# K5Br2Cl3 (R-3m): setting the mean nearest-neighbour distance by shear strain between [0001] and [11-20]

We want to know at what shear strain between [0001] and [11-20] the mean nearest-neighbour distance of K5Br2Cl3 (R-3m) comes to 3.1325 Å, give or take 0.0020 Å. To find out, we run PBEsol in VASP 6.6.1. Runs can only be done at the following settings: 0, +1.2, +2.4 and +3.6 %.

At 0 %, our first calculation gives 3.1649 Å.

The first run, at the outermost setting, gave a value that is too high. With that, the search can only move in one direction. Next comes +2.4 %, with a result of 3.1336 Å. This is within the tolerance of the target, so the search stops here.